## Finding the strain along [11-20] under uniaxial stress that gives SiGe (R-3m) a chosen volume per atom

At which strain along [11-20] under uniaxial stress does the volume per atom of SiGe (R-3m) reach 21.500 Å³? We allow a tolerance of 0.020 Å³ and find the answer with Tersoff calculations in LAMMPS. The settings available to us are limited to 0, +1, +2 and +3 %, so the search has to stay within these values.

As a starting point we choose 0 %, and the calculation gives 21.270 Å³.

Let us use what we know from physics. The current value is too low, and stretching a crystal usually gives it more volume. That points us toward +2 %, and the calculation gives 21.508 Å³.

Because this is within the tolerance, the search is finished after two runs.

To hit 21.500 Å³ exactly, we would need a setting of about +1.93 %, as an interpolation between the runs shows.